# Finding the right pressure for a target band gap of NaBr (rock salt)

The question here: at what pressure does the band gap of NaBr (rock salt) reach 4.38 eV, within 0.04 eV? We answer it with PBEsol calculations in VASP 6.6.1. Calculations can be done at 0, 2, 4 and 6 GPa and at no other settings.

The first run, at 0 GPa, gives 4.08 eV. We started at the edge of the range and landed too low. From here the search can only go one way, so we try 2 GPa. This gives 4.31 eV. Closer, but short of the target, so the next run is at 4 GPa, a bit further. Result: 4.51 eV. So the search ends without a match. Between 2 GPa and 4 GPa the result crosses 4.38 eV, yet both results miss the tolerance. We report 2 GPa, which gives 4.31 eV, as the closest. A linear estimate puts the target at about 2.7 GPa.